Tuning the density of BeTe (zinc blende) by share of Be replaced by Mg

Using PBEsol in VASP 6.6.1, we looked for the share of Be replaced by Mg at which the density of BeTe (zinc blende) comes to 4.1 g/cm³, allowing a deviation of 0.1 g/cm³. The available runs are restricted to 0, 25, 75 and 100 %, and intermediate settings were not computed.

The first run, at 25 %, gives 4.7 g/cm³. This is too high, and since one run does not show which way to go, we made a second run at 0 %, which gives 5.1 g/cm³. A straight line through the last two runs reaches the target at about 63 %. The nearest available setting is 75 %, which gives 4.1 g/cm³. The result falls within the tolerance, so no further runs are needed. In total the search took three runs.